Search for the strain along [110] under uniaxial stress that brings the transverse strain of ZrSnO3 (P4mm) to 0.160 %, within 0.040 %, using r2SCAN calculations in GPAW. Calculations are limited to the settings -1, -0.5, +0.5 and +1 %.

First run at +1 %: −0.341 %.
The result is too low, and a crystal that is stretched in one direction usually shrinks across it. Moved to −0.5 % accordingly, which gives 0.184 %.
That meets the target of 0.160 % within tolerance. No further runs needed.